# Selecting from crystals of space group P3m1 that contain nitrogen by density

The question is which of 15 crystals of space group P3m1 that contain nitrogen reaches a density of 9.759 g/cm³, with a tolerance of 0.400 g/cm³. Candidates are calculated individually with r2SCAN in the unnamed plane-wave code. Known values of mean atomic mass for all candidates are listed here.

\begin{tabular}{lr}
\hline
candidate & mean atomic mass (u) \\
\hline
ScAlBN3 & 21 \\
AlGa3AsN3 & 44 \\
TaWMoN3 & 84 \\
AlGaBN3 & 25 \\
Al5InAsN5 & 33 \\
GaBPN & 31 \\
Al5InSbN5 & 37 \\
Al2In4PN5 & 51 \\
AlIn2Sb2N & 86 \\
HfTi2CN2 & 52 \\
Ta3VN2 & 104 \\
Al5GaP3N3 & 28 \\
HfCuN2 & 68 \\
Hf2TaC2N & 96 \\
HfNbN & 95 \\
\hline
\end{tabular}

The choice is guided by earlier results for crystals of space group P3m1 that contain nitrogen: a higher density is mostly found where the mean atomic mass is higher.

The first calculation, for ScAlBN3, yields a density of 3.384 g/cm³. To bring the value up, TaWMoN3 is calculated next, with a higher mean atomic mass of 84 u. It yields 13.427 g/cm³. Joining the two most recent results by a straight line indicates a mean atomic mass of about 61 u. Among those left, HfCuN2 (68 u) lies nearest and gives 9.567 g/cm³. This crystal meets the target, which ends the search.